Goal: among 15 films that contain lead, find one with an ionisation energy of 5.423 eV (tolerance 0.040 eV). Each candidate is calculated separately in Quantum ESPRESSO 7.5 at the PBEsol level. Known mean nearest-neighbour distance values for the candidates, from earlier calculations:

| candidate | crystal structure | film | mean nearest-neighbour distance (Å) |
|---|---|---|---|
| Pb2TeS(010) | C2/m | 11.0 Å | 2.89 |
| Pb2SeS(100) | P4/nmm | 6.4 Å | 2.69 |
| CaPbS2(11-20) | R-3m | 6.1 Å | 2.79 |
| SnPbTe2(110) | P4/mmm | 12.7 Å | 3.00 |
| CdPb4Te4S(11-20) | R3m | 8.8 Å | 2.88 |
| ZnPbS2(11-20) | R3m | 3.9 Å | 2.36 |
| GePb4Te4Se(11-20) | R3m | 6.6 Å | 2.84 |
| PbTe(110) | rock salt | 9.1 Å | 3.04 |
| Pb4SeS3(11-20) | R-3m | 4.2 Å | 2.71 |
| Pb4TeSe3(100) | C2/m | 7.1 Å | 2.86 |
| ZnPbPN(11-20) | P3m1 | 3.8 Å | 2.06 |
| PbSe(001) | rock salt | 15.3 Å | 2.93 |
| Pb5Se2S3(11-20) | R-3m | 8.5 Å | 2.76 |
| Pb2TeSe(110) | Pmc2_1 | 6.3 Å | 2.90 |
| SnPb2Te2Se(11-20) | P-3m1 | 8.9 Å | 2.91 |

For films that contain lead, earlier results link a larger mean nearest-neighbour distance with a lower ionisation energy in most cases. Candidates are picked with this in mind. Beginning with Pb5Se2S3(11-20) gives 4.653 eV. The result lies below the target. The next candidate therefore has a smaller mean nearest-neighbour distance: ZnPbS2(11-20), at 2.36 Å, which gives 5.310 eV. The result is below target. Next comes ZnPbPN(11-20), whose mean nearest-neighbour distance is smaller at 2.06 Å, and it gives 5.441 eV. Close enough to 5.423 eV, so this crystal is the answer. Stopped after three runs.